Finding a crystal with a chosen band gap among crystals that contain zinc

Which of 13 crystals that contain zinc has a band gap of 3.79 eV, within 0.10 eV? We calculate the band gap with rSCAN in VASP, one candidate at a time. For every candidate, the mean atomic mass is known in advance and listed below.

```
candidate	structure	mean atomic mass (u)
Mg3ZnO4	Pmmm	25
CaZnSeS	P3m1	54
Mg2Zn2SeS3	Amm2	44
MgScZn2	Heusler	50
NaZnAs	P4/nmm	54
ZnS	P6_3mc	49
ZnCd2F6	P-3m1	45
ZnSe	rock salt	72
CaZnSe2	P3m1	66
YZn2Cu	Heusler	71
MgZnAg2	Heusler	76
ZnPt3O6	Cmmm	75
BaZn2As2	I4/mmm	84
```

When choosing among crystals that contain zinc, it helps that a higher mean atomic mass has mostly gone with a smaller band gap in earlier results for such crystals. We let this guide the search. First up is BaZn2As2. Its band gap is 0.00 eV. The result is below the target. We therefore move to a lower mean atomic mass and try Mg2Zn2SeS3 (44 u), which gives 2.75 eV. A linear estimate from the last two results suggests a mean atomic mass of roughly 29 u. Mg3ZnO4, with 25 u, is the nearest candidate left, and its result is 3.78 eV. This is the crystal that meets the target, found after three runs.